Which pressure gives Co2CuS4 (spinel) a volume per atom of 14.002 Å³, within 0.050 Å³? Runs with PBEsol in the unnamed code are used to find it. Runs are available only at 0, 2.5, 5 and 10 GPa.

The first setting is 0 GPa. It gives 14.493 Å³.

So far the result is too high. Because pressure lowers the volume per atom, the search moved to 5 GPa. That run gave 14.001 Å³.

The target of 14.002 Å³ is reached within the tolerance. The search ends here after two runs.

The runs, interpolated, reach exactly 14.002 Å³ at about 4.99 GPa.